Task: find the biaxial strain in the (001) plane at which the density of Ir2Si2Ge (I4/mmm) reaches 10.344 g/cm³, within 0.010 g/cm³. Each trial is a PET-OMat-S calculation in UPET. The settings that can be run are 0, +0.75, +1.5 and +2.25 %, and nothing in between.

Starting at 0 %, the result is 10.488 g/cm³.

So far the result is too high, and it is known that stretching a crystal usually lowers its density. The search therefore continues with +1.5 % and obtains 10.348 g/cm³. That is close enough to 10.344 g/cm³ to lie within the tolerance, so the search stops after two runs.